Using UPET with PET-OMAD-S, candidates from 9 crystals of space group P-62m that contain gallium are calculated one by one until one has a formation energy of 0.3343 eV/atom within 0.0400 eV/atom.

From earlier calculations, each candidate has a known volume per atom:

```
candidate	volume per atom (Å³)
Ti6Ga2B	14.878
YGaSn	22.701
HfGaRh	16.279
YGaPb	24.133
Hf3Ga2Cu4	15.320
YGaGe	20.185
MgBe9Ga2	10.987
Mg2Be9Ga	10.931
YMgGa	21.907
```

Guiding the choice is a trend from earlier results for crystals of space group P-62m that contain gallium: those with a larger volume per atom mostly have a lower formation energy.

With YGaGe as the starting point, the result is -0.5898 eV/atom.

Too low. Turning to a smaller volume per atom, the next candidate is Mg2Be9Ga (10.931 Å³), which gives 0.3292 eV/atom.

That matches the target of 0.3343 eV/atom, so this is the crystal the search was looking for. Total: two runs.